# Looking through crystals of two elements for a target density

Among 11 crystals of two elements, one with a density of 15.0 g/cm³, within 0.4 g/cm³, is wanted. The calculations are done with LDA+SOC in the unnamed code, candidate by candidate.

For every candidate, the mean atomic mass is already known. It is given in the following table.

```
candidate	structure	mean atomic mass (u)
RuSi2	fluorite	52.4
TaPd	P4/nmm	143.7
SnC	zinc blende	65.4
TaPd	CsCl type	143.7
WS2	P6_3/mmc	82.7
NbC	zinc blende	52.5
TaC	zinc blende	96.5
TiSi2	fluorite	34.7
ScN	rock salt	29.5
TiC	zinc blende	29.9
AlCu3	Cu3Au type	54.4
```

The choice of candidate is guided by earlier results for crystals of two elements, in which a higher mean atomic mass mostly came with a higher density. A first calculation for AlCu3 gives 7.8 g/cm³. That is too low. Moving to a higher mean atomic mass, we take TaPd (P4/nmm), whose mean atomic mass is 143.7 u. Its result is 15.2 g/cm³. Since this is close enough to 15.0 g/cm³, we have found the crystal and stop here after two runs.